We asked at which pressure the lattice parameter a of CrCuIN (R3m) reaches 3.417 Å, to within 0.002 Å, and answered this with rev-vdW-DF2 calculations in VASP 6.6.1. Runs could be performed only at 0, 1, 2 and 4 GPa.

The first run, at 4 GPa, gives 3.388 Å. At this point the value is too low. It is known that pressure usually shortens the lattice parameters. Following this, we chose 2 GPa, which gives 3.407 Å. A straight line through the last two runs reaches the target at about 0.9 GPa. The nearest available setting is 1 GPa, which gives 3.416 Å. That result lies within the tolerance, so the search stops after three runs.